The target is a density of 3.18 g/cm³, with a tolerance of 0.10 g/cm³. There are 8 crystals that contain carbon to choose from. We calculate them one at a time, with PBE in the unnamed code.

We already know the mean atomic mass of each candidate. They are shown in the table below.

| candidate | structure | mean atomic mass (u) |
|---|---|---|
| SiC3 | Cu3Au type | 16.03 |
| BeC2 | I4/mmm | 11.01 |
| YAuC2N2 | P-1 | 56.32 |
| AlMo3C | Pm-3m | 65.37 |
| Cd2C3 | R-3m | 52.17 |
| Si3C2 | I4/mmm | 21.66 |
| Zr3Ti2C5 | I4/mmm | 42.95 |
| Be2C | Fm-3m | 10.01 |

For crystals that contain carbon, a higher mean atomic mass mostly goes with a higher density. Earlier results show this. It helps us pick the next candidate. The first candidate is Zr3Ti2C5. Its density comes out as 5.94 g/cm³. This result is too high. So we pick a crystal with a lower mean atomic mass. We choose BeC2, whose mean atomic mass is 11.01 u. It gives 1.56 g/cm³. A straight line through the last two results puts the target at a mean atomic mass of about 22.82 u. Of the remaining candidates, Si3C2 comes nearest (21.66 u), and it gives 3.20 g/cm³. This crystal is the one we wanted. The search ends after three runs.